The search concerns 9 crystals of space group P4/nmm. The aim is to find one with a phonon-limited resistivity at 300 K of 36.88 μΩ cm ± 1.00 μΩ cm, calculating the candidates one at a time with PBEsol in the unnamed code. The table lists the Drude plasma energy of each candidate, taken from earlier calculations.

\begin{tabular}{lr}
\hline
candidate & Drude plasma energy (eV) \\
\hline
ZrTaSi & 4.1 \\
HfTiSi & 3.9 \\
ZrAu & 4.6 \\
WMo & 7.6 \\
LaRuSi & 3.6 \\
NiPdGe & 3.3 \\
ZrAg & 4.6 \\
RuSiGe & 3.4 \\
ZrCu & 5.0 \\
\hline
\end{tabular}

Earlier results for crystals of space group P4/nmm show that those with a higher Drude plasma energy mostly have a lower phonon-limited resistivity at 300 K. This guides the choice. Starting with LaRuSi, the result is 44.11 μΩ cm. The value lies above the target. Next comes ZrAu, which has a higher Drude plasma energy, namely 4.6 eV, and gives 13.83 μΩ cm. A straight line through the two most recent points reaches the target at a Drude plasma energy of roughly 3.8 eV. The nearest candidate left is HfTiSi, at 3.9 eV, and its result is 33.74 μΩ cm. The search yields no result. By the rule of the search and the values obtained so far, the required Drude plasma energy is between 3.6 eV and 3.9 eV. The candidates not yet tried all fall outside this range. The closest value, 33.74 μΩ cm, belongs to HfTiSi.